For TiPd2PtSi4 (Pm), the strain along [010] under uniaxial stress is to be found at which the volume per atom equals 14.76 Å³ within 0.01 Å³. To this end, a series of calculations is performed in UPET with PET-OMAD-S. Runs were possible at -3, -2, -1 and 0 % only, and the discussion below is confined to these settings.

At −1 %, the initial calculation yields a value of 14.82 Å³.

At −3 %, the calculation gives 14.76 Å³. This setting was selected because the preceding value was too high and because stretching a crystal usually gives it more volume.

The deviation from the target is within the tolerance. The search is accordingly complete after two runs.